The question addressed here is what biaxial strain in its plane gives BN (single layer) a minimum direct gap of 4.628 eV, allowing a deviation of 0.010 eV. It is answered by calculations with PBEsol in VASP. Runs can be carried out at -1.5, -0.75, 0, +0.75 and +1.5 % and at no other settings.

The value obtained at +1.5 %, the starting point, is 4.520 eV. The value from the first run, taken at an end of the range, was too low. Since the search cannot go further in that direction, it proceeds to +0.75 %, where the value is 4.576 eV. From a linear estimate based on the last two runs, about +0.05 % is expected to give the target. The calculation is therefore run at 0 % and returns 4.632 eV. The result is within the tolerance, so no further runs are needed. The search required three runs in total.